This section identifies a crystal among 11 point defects in crystals that contain tellurium whose defect formation energy equals 1.24 eV within 0.10 eV. Each candidate is calculated in turn with LDA in the unnamed plane-wave code.

We list the maximum shift of a host atom of all candidates, taken from earlier calculations, in the table below.

```
candidate     crystal structure                                                    defect  max. shift of a host atom (Å)
La7PdRuTe2                   Cm         Ru-on-La antisite (site 1 of 7), cell of 33 atoms                            0.8
CoPdTe4                    P2/m                              Co vacancy, cell of 23 atoms                            0.3
Cd7Te2S5                    R3m                 S vacancy (site 2 of 5), cell of 41 atoms                            1.0
Hg8Te2Se3S3                P3m1                Hg vacancy (site 8 of 8), cell of 47 atoms                            0.5
Mg3Cd5Te6Se2                R3m         Mg-on-Cd antisite (site 2 of 5), cell of 48 atoms                            0.0
ZnCd3Te4                  P-43m                       Cd-on-Zn antisite, cell of 32 atoms                            0.1
Cr2Te3                      R-3                Cr vacancy (7-fold site), cell of 29 atoms                            0.1
Te                       P3_121                          H interstitial, cell of 28 atoms                            0.4
YBiTeO2                    I4mm                              Bi vacancy, cell of 24 atoms                            0.2
Bi3Sb3Te5Se4                  –  Se-on-Te antisite (site 5 of 5), sheet, cell of 30 atoms                            0.0
Zn3BeCd4Te8                  Pm         Zn-on-Cd antisite (site 2 of 4), cell of 32 atoms                            0.2
```

The choice follows a trend from earlier results: among point defects in crystals that contain tellurium, a larger maximum shift of a host atom mostly comes with a higher defect formation energy. For the Hg vacancy in Hg8Te2Se3S3, the first candidate, the calculation gives 1.66 eV. Since the result is too high, the next candidate has a smaller maximum shift of a host atom. The Co vacancy in CoPdTe4 (0.3 Å) gives 1.26 eV. This crystal fulfils the criterion, which concludes the search.